Objective: a minimum direct gap of 2.22 eV ± 0.01 eV for Ba2CaTi3O9 (Cmmm), reached by adjusting the shear strain between [001] and [100]. Method: r2SCAN, run in the unnamed plane-wave code. Only 0, +1.2, +2.4 and +3.6 % are available as settings for the runs.

A first run at 0 % gives a value of 2.34 eV. Setting +2.4 % was chosen next. The first run, at the end of the available range, had given a value above the target, which leaves only settings on one side. The run with +2.4 % gives 2.27 eV. Fitting a straight line to the last two results puts the target near +4.1 %. A run at +3.6 %, the nearest available setting, yields 2.23 eV. The search ends here, since the result is close enough to the target. Total: three runs.